Among 9 films that contain phosphorus, we look for an ionisation energy of 5.559 eV, allowing 0.010 eV. Candidates are calculated one after another with PBEsol in VASP 6.6.1. Earlier calculations provide the following mean nearest-neighbour distances for the candidates.

| candidate | crystal structure | film | mean nearest-neighbour distance (Å) |
|---|---|---|---|
| Sb4AsPS4(010) | Cm | 5.9 Å | 2.39 |
| AlIn2Sb2P(11-20) | P3m1 | 6.5 Å | 2.61 |
| Ca4P2O(100) | I4/mmm | 4.5 Å | 2.52 |
| GaP(10-10) | wurtzite | 13.3 Å | 2.32 |
| Ga3P2N(10-10) | – | 10 Å, N at the surface | 2.13 |
| Ga2PN(11-20) | R3m | 7.0 Å | 2.01 |
| Al4GaSb3P2(11-20) | R3m | 4.2 Å | 2.46 |
| GaIn2As2P(010) | Imm2 | 4.2 Å | 2.47 |
| BP(110) | – | 10 Å, P at the surface | 1.92 |

We are guided by a trend from earlier results for films that contain phosphorus: a larger mean nearest-neighbour distance mostly comes with a lower ionisation energy.

The first candidate is Ga3P2N(10-10), with an ionisation energy of 5.029 eV. The result is below the target. Next is BP(110), with a smaller mean nearest-neighbour distance of 1.92 Å, giving 5.564 eV. That matches the target of 5.559 eV, so this is the crystal sought.